The question is which pressure brings the density of Ge3N4 (I-43d) to 5.831 g/cm³, within 0.009 g/cm³. Each run uses PBEsol in VASP 6.6.1. Available settings for runs: 0, 2, 4 and 6 GPa, and none in between.

Starting at 0 GPa gives 5.766 g/cm³.

The value so far is too low. Since pressure raises the density, the next run uses 2 GPa, which gives 5.826 g/cm³. That meets the target of 5.831 g/cm³ within tolerance. The search stops here, after two runs.